Calculations with SevenNet-0 in SevenNet, made one candidate at a time, are used to find which of 14 crystals of space group R-3m reaches a maximum zone-centre phonon frequency without LO shift of 204.14 cm⁻¹, within 20.00 cm⁻¹. The mean nearest-neighbour distance of every candidate is known from earlier calculations and is listed here.

| candidate | mean nearest-neighbour distance (Å) |
|---|---|
| WB3 | 1.8804 |
| AlAgO2 | 1.9881 |
| Zr2SN | 2.4006 |
| NaIF2 | 2.1149 |
| Fe2NiPt | 2.5503 |
| Pd3GeSn2 | 2.6672 |
| YGa4N5 | 2.1879 |
| ZnPbSe2 | 2.8215 |
| TaVCN | 2.1400 |
| NaCrTe2 | 2.8999 |
| Nb2Co3Mo | 2.5884 |
| Mg6As3P | 2.6380 |
| ZnSn4O5 | 2.4371 |
| AlCu | 2.5987 |

Previous results for crystals of space group R-3m suggest a useful rule: where the mean nearest-neighbour distance is larger, the maximum zone-centre phonon frequency without LO shift is mostly lower. The search makes use of this.

For Nb2Co3Mo, the first crystal calculated, the maximum zone-centre phonon frequency without LO shift is 265.95 cm⁻¹.

Since the value is above the target, a crystal with a larger mean nearest-neighbour distance comes next. Pd3GeSn2, whose mean nearest-neighbour distance is 2.6672 Å, yields 211.66 cm⁻¹.

This is the crystal being sought, so the search ends here.